### Tuning Si7SnC8 (Cm) to a chosen lattice parameter b by varying the pressure

Our aim is a lattice parameter b of 3.1259 Å for Si7SnC8 (Cm), within 0.0020 Å. The setting to vary is the pressure, and each run is a PBEsol calculation in GPAW. Runs can be done at 0, 3, 6 and 9 GPa, but not at any setting in between or beyond.

At 0 GPa, the first result is 3.1410 Å. The value we have is too high, and we know that pressure usually shortens the lattice parameters. That points us to 6 GPa. This run gives 3.1126 Å. Drawing a straight line through the last two points puts the target near 3.2 GPa, so we run at 3 GPa, the closest setting available, and get 3.1264 Å. This result is close enough, so no further runs are needed.